### Finding the thickness of a film with (010) faces that gives TlAgSe (Pnma) the desired mean nearest-neighbour distance

Calculations with PBEsol in the unnamed code were used to determine at which thickness of a film with (010) faces the mean nearest-neighbour distance of TlAgSe (Pnma) comes to 2.6821 Å, within 0.0030 Å. Runs are available at 4.6, 6.9, 9.2 and 11.5 Å and at no other settings, which means the setting in question can only be one of these.

The search begins at 6.9 Å, where the result is 2.7152 Å. Since the value is too high and one run cannot indicate the direction, a second calculation is carried out at 11.5 Å, with a result of 2.7428 Å. The last step went the wrong way, so the next run is placed on the other side, at 4.6 Å, and gives 2.6801 Å. This lies within the tolerance, so the search ends here after three runs.